There are 12 candidates, all films that contain nitrogen. The goal is an ionisation energy of 4.5 eV, with a tolerance of 0.1 eV. Calculations use PBEsol in Quantum ESPRESSO 7.5, one crystal at a time. Known values of the mean nearest-neighbour distance, from earlier calculations, are as follows:

```
candidate            crystal structure                    film  mean nearest-neighbour distance (Å)
Sc5GaN6(010)                      C2/m                  14.1 Å                                 2.13
YSc2InN4(100)                    I-4m2                   6.9 Å                                 2.22
MgSiN2(11-20)                      R3m                   6.2 Å                                 1.76
YSc2N3(110)                     I4/mmm                   4.6 Å                                 2.15
GaBN2(11-20)                       R3m                   7.2 Å                                 1.61
Sc2Al5In3N10(11-20)                  –  8 Å, Sc at the surface                                 1.92
AlBPN(010)                          Cm                   6.1 Å                                 1.71
Al2GaP2N(010)                        –  12 Å, N at the surface                                 2.16
AlGaInN3(100)                     C2/m                  22.5 Å                                 2.06
Ga5In3Bi2N10(11-20)                  –  8 Å, Bi at the surface                                 1.97
YSc4N5(100)                       C2/m                  18.6 Å                                 2.16
GaAlN2(110)                     P4/mmm                   4.1 Å                                 2.03
```

Earlier results cover films that contain nitrogen. In these, the ionisation energy is mostly lower where the mean nearest-neighbour distance is larger. The search uses this as a guide.

1. The first candidate is Ga5In3Bi2N10(11-20). Its ionisation energy comes out at 4.7 eV.
2. That is too high. The next candidate has a larger mean nearest-neighbour distance: GaAlN2(110), at 2.03 Å. It gives 4.5 eV.

This is the crystal that was looked for. The search took two runs.